For WSe2 (P6_3/mmc), the strain along [0001] under uniaxial stress giving a density of 9.61 g/cm³ within 0.02 g/cm³ is located with PBE+D3(BJ) calculations in VASP. Only -3.6, -2.4, -1.2 and 0 % are supported as settings for new runs.

Starting at 0 %, the result is 9.52 g/cm³. It is known that stretching a crystal usually lowers its density. With the current value too low, -1.2 % was therefore chosen next, and 9.62 g/cm³ was obtained. The target of 9.61 g/cm³ is thus met within the tolerance, and the search is concluded after two runs.